This memo records a search among 12 crystals that contain caesium for a minimum direct gap of 4.568 eV within 0.200 eV, calculating one candidate at a time with PBEsol in the unnamed code. For guidance, the already known mean atomic mass of the candidates is tabulated below.

| candidate | mean atomic mass (u) |
|---|---|
| Cs2Ca2Br3Cl3 (Pmm2) | 69.20 |
| CsAs4F13 (I-4) | 37.75 |
| CsCN (Amm2) | 52.98 |
| CsCaBr3 (P6_3/mmc) | 82.54 |
| Cs5AgTe3 (P-62m) | 128.36 |
| Cs2Pb2I3Br3 (Cmmm) | 130.06 |
| CsInMoS4 (F-43m) | 67.42 |
| Cs2O (Pnnm) | 93.94 |
| CsClO3 (R3m) | 43.27 |
| Cs2CuAuO2 (C2/m) | 93.06 |
| Cs2Sn2O3 (R-3m) | 78.75 |
| CsRbBi2F8 (P2/m) | 65.69 |

The choice of candidate follows a trend seen in earlier results for crystals that contain caesium. There, a higher mean atomic mass mostly comes with a smaller minimum direct gap. Candidate 1: CsCaBr3. Result: 4.107 eV. To raise the value, a crystal with a lower mean atomic mass is taken: Cs2Sn2O3, at 78.75 u. Its result is 0.855 eV. Against the rule of thumb, Cs2Sn2O3 moved the result away from the target. The mean atomic mass does not determine the outcome alone. The search goes on. Since the value falls short of the target, CsAs4F13 is chosen next for its lower mean atomic mass of 37.75 u. Result: 5.471 eV. By a linear estimate from the last two results, the target lies at a mean atomic mass near 45.77 u. CsClO3, at 43.27 u, is the closest remaining candidate and gives 5.196 eV. Since the value exceeds the target, CsRbBi2F8 is chosen next for its higher mean atomic mass of 65.69 u. Result: 4.579 eV. This crystal satisfies the requirement, so no further candidates are checked. Total: five runs.